**Candidates among crystals that contain gallium for a required formation energy**

A formation energy of −0.20 eV/atom, within 0.03 eV/atom, was sought among 14 crystals that contain gallium by calculating one candidate at a time with LDA in CP2K. Values of the mean nearest-neighbour distance, obtained in earlier calculations, are available for all candidates and are listed below.

<table>
<tr><th>candidate</th><th>mean nearest-neighbour distance (Å)</th></tr>
<tr><td>InGaZnO4 (R3m)</td><td>1.971</td></tr>
<tr><td>GaIn2 (Cmmm)</td><td>3.079</td></tr>
<tr><td>GaB5P2N4 (P3m1)</td><td>1.661</td></tr>
<tr><td>MgAlGaSe4 (I-4)</td><td>2.417</td></tr>
<tr><td>AgGaS2 (Amm2)</td><td>2.315</td></tr>
<tr><td>GaInP2 (P-4m2)</td><td>2.401</td></tr>
<tr><td>Ga2In3Sb5 (R3m)</td><td>2.695</td></tr>
<tr><td>Ga3Sb2As (Imm2)</td><td>2.502</td></tr>
<tr><td>GaBAsN (R3m)</td><td>1.780</td></tr>
<tr><td>Al2Ga4As3N3 (P3m1)</td><td>2.084</td></tr>
<tr><td>GaTlTeSe (P-6m2)</td><td>2.617</td></tr>
<tr><td>Al2Ga3InAs3N3 (P31m)</td><td>2.086</td></tr>
<tr><td>Ga3InSb2As2 (P3m1)</td><td>2.538</td></tr>
<tr><td>Ga3InAsP3 (Cm)</td><td>2.371</td></tr>
</table>

In the search, use was made of the tendency, seen in earlier results for crystals that contain gallium, of a larger mean nearest-neighbour distance to go mostly with a higher formation energy.

A value of −0.44 eV/atom was obtained for the first candidate, Al2Ga3InAs3N3. As the value fell short of the target, AgGaS2, whose mean nearest-neighbour distance is larger at 2.315 Å, was calculated next and gave −0.48 eV/atom. Against the rule of thumb, AgGaS2 led away from the target. The mean nearest-neighbour distance is thus not the sole factor, and further candidates were considered. A crystal with a larger mean nearest-neighbour distance was needed after this low value, and Ga3InSb2As2, at 2.538 Å, was calculated, giving −0.18 eV/atom. The search was accordingly concluded, this crystal being the one that was looked for.